# Among films that contain germanium, a crystal with the wanted ionisation energy

The question for this entry: which of 11 films that contain germanium has an ionisation energy of 4.893 eV, within 0.100 eV? We calculate the ionisation energy with r2SCAN in the unnamed code, one candidate at a time. The table below lists the band gap of each candidate, taken from earlier calculations.

| candidate | crystal structure | film | band gap (eV) |
|---|---|---|---|
| GeSn3(11-20) | P3m1 | 4.5 Å, H-capped | 2.530 |
| CdGeAsP(11-20) | R3m | 4.1 Å | 1.264 |
| ZrGeO4(010) | Cmmm | 13.4 Å | 1.831 |
| Cu2GeS3(100) | Imm2 | 3.7 Å | 1.057 |
| ZrGeTe4(110) | Cmc2_1 | 3.9 Å | 1.487 |
| Cu2GeSe2S(100) | Cmc2_1 | 11.5 Å | 0.681 |
| TiNiGe(110) | half-Heusler | 11.9 Å | 0.285 |
| Si2GeSn(11-20) | P3m1 | 4.1 Å, H-capped | 3.081 |
| K2Ge2Pb2O7(10-10) | P-3 | 10.0 Å | 2.810 |
| Ag2GeTeS2(010) | Imm2 | 5.9 Å | 0.671 |
| ZrGe2O6(10-11) | – | 12 Å, O at the surface | 3.752 |

Earlier results tell us that for films that contain germanium, the ionisation energy is mostly higher when the band gap is larger. That guides the choice here. The first candidate is Cu2GeS3(100). Its ionisation energy comes out as 5.043 eV. The result is above the target. We move to a smaller band gap and pick Cu2GeSe2S(100) (0.681 eV), which gives 4.927 eV. That meets the target of 4.893 eV within the tolerance, and the search stops here.